Searching crystals that contain antimony for a given Fermi velocity

One of 12 crystals that contain antimony is to be found whose Fermi velocity is 7.9 ×10⁵ m/s, to within 0.3 ×10⁵ m/s. r2SCAN calculations in GPAW treat one candidate at a time. Known mean nearest-neighbour distances of the candidates, from earlier calculations:

```
candidate     structure  mean nearest-neighbour distance (Å)
MnNi2Sb         Heusler                                2.612
MnPtSb     half-Heusler                                2.692
SnSb          CsCl type                                3.266
SbO2           fluorite                                2.269
PdSb          NiAs type                                2.762
SnSb        zinc blende                                2.951
NaSb             P4/mmm                                3.261
LiPd2Sb         Heusler                                2.743
NiSb          NiAs type                                2.583
Cu2SnSb            Cmmm                                2.926
SiSb             P6/mmm                                2.791
In2SbP           P4/mmm                                2.900
```

The choice uses a trend from earlier results for crystals that contain antimony: where the mean nearest-neighbour distance is larger, the Fermi velocity is mostly higher.

The first candidate is Cu2SnSb. Its Fermi velocity comes out as 10.7 ×10⁵ m/s. Too high, so next a crystal with a smaller mean nearest-neighbour distance: LiPd2Sb, at 2.743 Å. It gives 8.6 ×10⁵ m/s. By a straight line through the last two points, the target lies near a mean nearest-neighbour distance of 2.682 Å. MnPtSb, with 2.692 Å, comes closest and gives 8.2 ×10⁵ m/s. This matches the target of 7.9 ×10⁵ m/s, so this crystal is the one sought. The search ends after three runs.